At which pressure does the volume per atom of Al10WMo (P312) come to 14.0 Å³, within 0.1 Å³? We run r2SCAN calculations in VASP 6.6.1 to find out. We restrict the search to 0, 4, 8, 12 and 16 GPa, since the setup allows runs at these settings only.

The first result is 15.1 Å³, at 0 GPa. The current value is too high, and pressure lowers the volume per atom. The next run therefore uses 8 GPa and returns 14.3 Å³. A straight line through the last two runs reaches the target at about 11.0 GPa. The nearest available setting is 12 GPa, and it gives 14.0 Å³. The result matches 14.0 Å³ within the tolerance, and the search stops after three runs.